### Finding the right share of Os replaced by Ru for a target mean nearest-neighbour distance of TiOs (CsCl type)

The question here: at what share of Os replaced by Ru does the mean nearest-neighbour distance of TiOs (CsCl type) reach 2.6373 Å, within 0.0005 Å? We answer it with PET-OMAD-S calculations in UPET 0.3.1. Only the settings 0, 33.3, 66.7 and 100 % can actually be computed here.

A first run at 0 % comes out at 2.6504 Å.

We started at the edge of the range and landed too high. From here the search can only go one way, so we try 66.7 %. This gives 2.6372 Å.

That meets the target, so we stop after two runs.